Calculations with MACE-MPA-0 in MACE are used to identify, among 10 crystals of space group C2, a crystal with a maximum zone-centre phonon frequency without LO shift of 1280.9 cm⁻¹, within 40.0 cm⁻¹. Candidates are taken one at a time. The candidates and their volumes per atom, taken from earlier calculations, are as follows.

```
candidate   volume per atom (Å³)
Li2Al2SeS3                  21.0
GaIn10Sn                    26.7
ZnGe2SnO7                   12.7
ZnSi2GeO7                   10.7
Si3TeO8                     16.4
ScB3O6                      11.9
Si2TeO3                     19.0
LaYTa2O8                    13.3
Ta2WSi4Ge2                  14.6
Ga3In2As5                   26.1
```

The choice was guided by a trend found in earlier results for crystals of space group C2: where the volume per atom is larger, the maximum zone-centre phonon frequency without LO shift is mostly lower.

ScB3O6 is calculated first and gives 1412.6 cm⁻¹. To lower the result, a candidate with a larger volume per atom is selected: LaYTa2O8 (13.3 Å³), giving 774.0 cm⁻¹. A linear estimate based on the two most recent results suggests a volume per atom near 12.2 Å³. Calculated next is ZnGe2SnO7, the nearest remaining at 12.7 Å³, giving 889.1 cm⁻¹. Within the set of candidates, the search produced no match. According to the results and the rule governing the search, a volume per atom between 11.9 Å³ and 12.7 Å³ would be required. No untried candidate has a value in this interval. The result closest to it was 1412.6 cm⁻¹, for ScB3O6.